This search sought the thickness of a film with (001) faces giving Si (I4_1/amd) a work function of 4.45 eV, within 0.02 eV. All runs used RPBE with GPAW. Runs were possible only at 4.6, 7.2, 9.8 and 12.4 Å.

A first calculation at 7.2 Å returned 4.39 eV. Too low, but one point did not fix the direction. A second run at 12.4 Å gave 4.54 eV. The target lay between the results at 7.2 Å and 12.4 Å, so the next run was at 9.8 Å, between them. It gave 4.44 eV. The result fell inside the tolerance, so no further runs were made. The search took three runs.